We search 12 crystals of space group Imm2 for one with a minimum optical phonon frequency of 45.92 cm⁻¹, within 5.00 cm⁻¹. Each candidate is calculated separately with PET-OMat-S in UPET 0.3.1. Earlier calculations provide the following values of bulk modulus for the candidates.

| candidate | bulk modulus (GPa) |
|---|---|
| AlGa2In2P5 | 69.71 |
| CoCuRu | 175.32 |
| GeSn3C2 | 81.44 |
| Ta2W2Si7Ge | 186.69 |
| Hf2MoCN2 | 256.84 |
| CoNiIrSi6 | 169.37 |
| CdHg2S3 | 50.12 |
| Zn3TeSeS | 54.12 |
| Sc3CoB2C2 | 154.42 |
| TiTa2CrO8 | 183.80 |
| In5As2P3 | 53.42 |
| TiNb3N4 | 299.81 |

For crystals of space group Imm2, those with a higher bulk modulus mostly have a higher minimum optical phonon frequency. We use this to choose the next candidate. For Ta2W2Si7Ge, the first candidate, the minimum optical phonon frequency is 126.79 cm⁻¹. Above target. AlGa2In2P5 has a lower bulk modulus, 69.71 GPa, and gives 56.88 cm⁻¹. Fitting a straight line to the last two results points to about 51.37 GPa in bulk modulus. Among those left, CdHg2S3 is nearest with 50.12 GPa. Its result is 28.15 cm⁻¹. The linear estimate is a bulk modulus of about 62.24 GPa. The closest remaining candidate is Zn3TeSeS, at 54.12 GPa, which gives 54.02 cm⁻¹. This is too high, so we pick a crystal with a lower bulk modulus: In5As2P3, at 53.42 GPa. It gives 47.78 cm⁻¹. This crystal fits, and the search is done after five runs.